## A search over the share of P replaced by As for a target density of CdGeP2 (I-42d)

The target is a density of 4.92 g/cm³ for CdGeP2 (I-42d), with a tolerance of 0.05 g/cm³. The setting to be varied is the share of P replaced by As. All runs use PBEsol in the unnamed plane-wave code. The choice of setting is limited. A run can be made at 0, 25, 50, 75 and 100 % only.

The first setting is 75 %. It gives 5.37 g/cm³. The value is too high, but one run gives no direction. A further run at 25 % is needed. It yields 4.90 g/cm³. The target of 4.92 g/cm³ is thus met. The search required two runs. By interpolation, the setting for exactly 4.92 g/cm³ is about 27.1 %.